This search looked for a crystal among 17 crystals of space group C2 with a volume per atom of 23.22 Å³, within 0.50 Å³. The volume per atom was computed one candidate at a time, with SevenNet-l3i5 in SevenNet. For all candidates, the mean atomic mass was already available, as shown in the table.

| candidate | mean atomic mass (u) |
|---|---|
| AlFeN2O8 | 19.9 |
| KLiTaNbO6 | 41.6 |
| AlGaN2O8 | 21.1 |
| LaLuNb2O8 | 52.3 |
| KLiNb2O6 | 32.8 |
| LaScNb2O8 | 41.5 |
| In4SeS5 | 69.9 |
| LaYNb2O8 | 45.1 |
| TiC2O6 | 18.7 |
| SiC3O8 | 16.0 |
| Mg3ZnGe4O12 | 31.0 |
| K6TaNbO16 | 31.9 |
| Li4YSbO6 | 27.9 |
| Zr2HfTiS4O4 | 50.1 |
| HfSi3O8 | 32.6 |
| Si2TeS3 | 46.7 |
| SiO2 | 20.0 |

Earlier results showed a trend for crystals of space group C2: those with a higher mean atomic mass mostly had a larger volume per atom. This guided which candidate was tried.

The first calculation was for SiO2, and the result was 17.48 Å³. Since the result was below the target, I moved to a higher mean atomic mass and took LaScNb2O8 (41.5 u). This gave 12.84 Å³. The result for LaScNb2O8 moved away from the target, against the rule of thumb, which showed that the mean atomic mass was not all that mattered. The search continued. To bring the value up, a candidate with a higher mean atomic mass was needed. The choice was In4SeS5, at 69.9 u, and its result was 23.54 Å³. This identified the crystal that had been sought, so no more candidates were checked.